For GeO2 (P3_121), we search for the share of O replaced by Se that brings the maximum zone-centre vibration frequency to 291.41 cm⁻¹. A result within 30.00 cm⁻¹ counts as a match. The method is r2SCAN, and the program is the unnamed code. Only the following settings are possible for the runs: 0, 66.7, 83.3 and 100 %.

We start at 66.7 %. The result is 793.75 cm⁻¹. This is too high. One run does not show which way to go. So we make a second run at 100 %. It gives 284.86 cm⁻¹. So the target of 291.41 cm⁻¹ is met within the tolerance. It took two runs.